The question addressed is at which share of Li replaced by Pb the lattice parameter a of Li3Sb (Fm-3m) reaches 6.61 Å, within 0.02 Å. This is answered by PBE calculations in GPAW 26.7.0. Only the settings 0, 4.17, 8.33 and 16.67 % are available for the runs.

A first run was made at 0 %, giving 6.56 Å.

The first run used an extreme setting and gave too low a value. The search can therefore proceed in one direction only, and 8.33 % is selected next. The result is 6.74 Å.

According to a straight line through the last two points, the target lies at about 2.3 %. A run at the nearest setting, 4.17 %, yielded 6.65 Å.

Between the neighbouring settings 0 % and 4.17 %, the results pass the target of 6.61 Å, yet neither is within the tolerance. It is estimated by linear interpolation that the target is reached at about 2.3 %. The closest value obtained is 6.65 Å, with 4.17 %.